Using VASP at the r2SCAN level, we searched for the pressure giving BeSe (zinc blende) a mean nearest-neighbour distance of 2.14 Å, within 0.01 Å. Only 0, 4, 8 and 12 GPa can be used as settings for the runs.

At 0 GPa the result is 2.24 Å. At this stage the value is too high. Given that pressure usually brings the atoms closer together, the next setting is 4 GPa, at 2.20 Å. Since the last step did not go far enough, we went on to 12 GPa. It gives 2.15 Å. This is close enough to 2.14 Å, and the search ends after three runs.

For reference, the table below gives every run in the order it was made.

| pressure (GPa) | mean nearest-neighbour distance (Å) |
|---|---|
| 0 | 2.24 |
| 4 | 2.20 |
| 12 | 2.15 |